Search among 14 crystals of space group P3m1 for one with a density of 3.693 g/cm³, with a tolerance of 0.300 g/cm³. The density of each candidate is calculated in turn, with PBEsol in VASP.

The mean atomic mass of each candidate is already known and is listed below.

| candidate | mean atomic mass (u) |
|---|---|
| TiNb3Co8 | 66.50 |
| InCuAuBi | 146.08 |
| LuAlP2 | 65.97 |
| Hg2TeSe | 151.94 |
| Ga2In2BiSbP2 | 95.22 |
| ScGaP2 | 44.16 |
| Mn3Ni2PtSb3 | 93.62 |
| CoCuSnBi | 112.54 |
| AuPdSnSb | 135.97 |
| ZrHfVO6 | 46.29 |
| In2Ni2Ag | 90.98 |
| W2SiGeO8 | 49.70 |
| Ni7Si2Ge2 | 55.66 |
| Al3GaB2N6 | 21.36 |

For crystals of space group P3m1, past results show a higher mean atomic mass usually together with a higher density. Candidates are picked accordingly.

1. For Ga2In2BiSbP2, the first candidate, the calculated density is 5.737 g/cm³.
2. Too high. Next is LuAlP2, which has a lower mean atomic mass (65.97 u), giving 4.500 g/cm³.
3. A linear estimate from the last two results places the target near a mean atomic mass of 46.89 u. The closest remaining candidate is ZrHfVO6 (46.29 u), which gives 7.671 g/cm³.
4. So the rule of thumb fails for ZrHfVO6, whose result moved away from the target. Other factors besides mean atomic mass are at work, and the search continues. With the value too high, Al3GaB2N6 comes next for its lower mean atomic mass of 21.36 u, and it gives 3.886 g/cm³.

Close enough to 3.693 g/cm³. This crystal is the one, found after four runs.